We ask at which pressure the elastic constant C13 of GeTe (R3m) reaches 41 GPa, within 1 GPa, and answer this with PBEsol calculations in VASP. No settings other than 0, 1.5, 3 and 4.5 GPa were considered in the runs.

We begin at 4.5 GPa, where the calculation yields 47 GPa.

A value that is too high at the very end of the range leaves only one direction open. The search accordingly moves to 3 GPa, where the result is 41 GPa. This meets the target of 41 GPa within the tolerance, which concludes the search after two runs.